Candidate crystals of four elements for a prescribed transverse speed of sound

Which of 16 crystals of four elements has a transverse speed of sound of 2.05 km/s, within 0.10 km/s? Calculations with PET-OMat-S in UPET 0.3.1 are run for one candidate at a time. The mean atomic mass of each candidate needs no new calculation. It is given in the table below.

| candidate | structure | mean atomic mass (u) |
|---|---|---|
| Mn6GaInC2 | R-3m | 53.8 |
| TiRuBi2O6 | R-3 | 66.3 |
| ZrSi5Ge4C2 | Cm | 45.5 |
| CoNiIrSi6 | Imm2 | 53.2 |
| YSc2InN4 | P1 | 43.7 |
| In3SbAsP | Imm2 | 95.4 |
| K2IrMoO6 | P4/mmm | 46.2 |
| AlInCu2Te4 | I-4 | 97.4 |
| AlGa2In2N5 | I-4m2 | 46.6 |
| HfTiSi3Ge | C2 | 63.9 |
| NiPd2RuGe2 | P-4m2 | 86.3 |
| Si2Ge2PbC | Cm | 70.1 |
| HfTiMoN3 | P3m1 | 60.7 |
| SiGePbC | I2_12_12_1 | 80.0 |
| Y3Sc2AlN6 | P2/m | 39.0 |
| Ti2V2PdSi3 | Pmmm | 48.5 |

For crystals of four elements, the transverse speed of sound has mostly decreased as the mean atomic mass increased in earlier results. The choice of the next candidate follows this pattern. First, YSc2InN4 is examined. Its transverse speed of sound is 4.41 km/s. The target lies below this value. The next crystal should have a higher mean atomic mass, and AlInCu2Te4, at 97.4 u, is chosen. Its result is 1.92 km/s. A linear estimate from the last two results places the target near a mean atomic mass of 94.6 u. The closest remaining candidate is In3SbAsP, at 95.4 u. Its result is 2.10 km/s. This is the crystal that was looked for. No further candidate needs to be examined.